Our target is a density of 7.28 g/cm³, within 0.20 g/cm³, among 15 crystals that contain selenium. The density is calculated one crystal at a time with PET-MAD-S 1.6+D3(BJ) in UPET.

The table below gives the mean atomic mass of each candidate, which is known beforehand.

```
candidate    structure  mean atomic mass (u)
Ca4SeS3          Pm-3m                  41.9
Bi2Sb2Se3S3         Pm                  99.5
Zr3TiSe4S4        P3m1                  63.8
NaAgSe          P4/nmm                  69.9
ZrHfSn2Se8          C2                  94.9
ScBiTeSe2          R3m                 107.9
Bi2TeSeS           R3m                 131.3
Cd2TeSe          P-4m2                 107.8
WMoSe2S2          P3m1                  83.6
GaIn3Se4          P3m1                  91.3
Mg3ZnSeS3           Pm                  39.2
Cd4Te3Se        P6_3mc                 113.9
Sn3SeS5           P3m1                  66.2
Hf2Se3S3            Pm                  86.3
Hg5Se2S3           R3m                 125.7
```

Among crystals that contain selenium, a higher mean atomic mass mostly goes with a higher density, according to earlier results. That helps us pick the next candidate.

1. First up is Cd4Te3Se, with a density of 5.74 g/cm³.
2. That is too low, so next we take a crystal with a higher mean atomic mass: Bi2TeSeS, whose mean atomic mass is 131.3 u. It gives 7.41 g/cm³.

That is within the tolerance, so the search is over.